# Ba2SnO4 (I4/mmm): the biaxial strain in the (001) plane that gives a chosen density

At which biaxial strain in the (001) plane does the density of Ba2SnO4 (I4/mmm) reach 6.422 g/cm³, within 0.010 g/cm³? Calculations with rev-vdW-DF2 in VASP answer this. Calculations can be done at -1.6, -0.8, 0, +0.8 and +1.6 % and at no other setting.

The first run, at -0.8 %, gives 6.632 g/cm³.
It is known that stretching a crystal usually lowers its density. With the current value too high, the search continues at +0.8 %, which yields 6.494 g/cm³.
A straight line through the last two runs reaches the target at about +1.63 %. The nearest setting available is +1.6 %, which gives 6.426 g/cm³.
The result lies close enough to 6.422 g/cm³, so the search stops after three runs.